Among 9 films with (010) faces, the question is which has an electron affinity of 3.798 eV, within 0.080 eV. To answer it, candidates are calculated in turn with HSE06 in VASP 6.6.1. The crystal structures were relaxed beforehand with PBE, a different method from the one used for the values here. For each candidate, the band gap is already known from previous calculations:

| candidate | crystal structure | film | band gap (eV) |
|---|---|---|---|
| Sc2BiN3(010) | Immm | 9.6 Å | 2.403 |
| AlGa2As2N(010) | Imm2 | 7.7 Å | 0.904 |
| Si3Ge(010) | P2_1/m | 3.9 Å, H-capped | 3.643 |
| AlIn2AsP2(010) | Imm2 | 12.4 Å | 1.934 |
| MgSiN2(010) | Pna2_1 | 6.5 Å | 3.859 |
| SrCO3(010) | Pnma | 10.3 Å | 5.196 |
| TiO2(010) | Pbca | 9.3 Å | 4.130 |
| GeSnN2(010) | Ima2 | 3.9 Å | 1.778 |
| LaBO3(010) | P2_1/m | 10.3 Å | 5.490 |

To choose among the candidates, we use what earlier results for films with (010) faces show: a larger band gap mostly comes with a smaller electron affinity. For Si3Ge(010), the first candidate, the calculated electron affinity is 2.417 eV. Since the result lies below the target, we turn to a crystal with a smaller band gap. This is GeSnN2(010), at 1.778 eV, and it gives 3.666 eV. The result falls short, and the next choice is AlGa2As2N(010), whose band gap of 0.904 eV is smaller. It yields 3.973 eV. No crystal was found. Taken together, the computed values and the search rule indicate that the wanted band gap lies between 0.904 eV and 1.778 eV. None of the candidates not yet computed falls there. Of the crystals computed, GeSnN2(010) came closest, with 3.666 eV.